A search was made for the thickness of a film with (110) faces that brought the work function of LiGaAu (half-Heusler) to 3.546 eV, within 0.004 eV, using calculations with r2SCAN in the unnamed code. Runs were possible only at the following settings: 6.4, 10.6, 14.9 and 19.1 Å.

The search began at 6.4 Å, where the result was 3.608 eV.

Because the opening run sat at an extreme of the range and its result exceeded the target, the search continued from the one side left open. Setting 10.6 Å was tried next and yielded 3.544 eV.

This met the target of 3.546 eV within the tolerance, and no further runs were made.